**Finding a crystal with the wanted effective electron mass among crystals of four elements**

The question: which of 9 crystals of four elements has an effective electron mass of 0.217 mₑ, within 0.020 mₑ? We calculate the effective electron mass with r2SCAN in VASP, one candidate at a time. For reference, these are the band gaps of the candidates from earlier calculations.

```
candidate          band gap (eV)
Li4SiGeS6 (P1)              3.05
Zn3Si2GeP6 (C2)             0.89
BaLaAlO4 (I4mm)             3.16
Sc2Al3InN6 (C2/m)           2.64
Zn6Te2Se3S (P3m1)           0.92
Al2In2BN5 (I-4m2)           1.42
ZnAgAsO4 (I-4)              1.39
Si5Ge2SnC4 (R3)             0.82
Sr2SiGeO6 (Pmma)            1.70
```

Earlier results give a guide for crystals of four elements: when the band gap is larger, the effective electron mass is mostly larger as well.

Our first calculation, for BaLaAlO4, gives 0.640 mₑ. The value is too high. Going to a smaller band gap, the next candidate is Sc2Al3InN6 at 2.64 eV, giving 0.598 mₑ. That is too high, so next we take a crystal with a smaller band gap: Sr2SiGeO6, whose band gap is 1.70 eV. It gives 0.274 mₑ. Going by a straight line through the last two points, a band gap of about 1.53 eV should hit the target. The nearest candidate left is Al2In2BN5 (1.42 eV), giving 0.219 mₑ. So this is the crystal we wanted, and the search ends here.